# Finding the pressure that gives AlGaSe5 (I-4) a chosen mean nearest-neighbour distance

This section searches for the pressure that gives AlGaSe5 (I-4) a mean nearest-neighbour distance of 2.4514 Å, within 0.0006 Å, using MS0 in VASP 6.6.1. Only the settings 0, 0.5, 1, 1.5 and 2 GPa can be used for runs.

We start at 0 GPa and obtain 2.4544 Å.

The next run uses 0.5 GPa. It was chosen because the value so far is too high and because pressure usually brings the atoms closer together. The result is 2.4513 Å. With that, the target is reached within the tolerance and the workflow stops.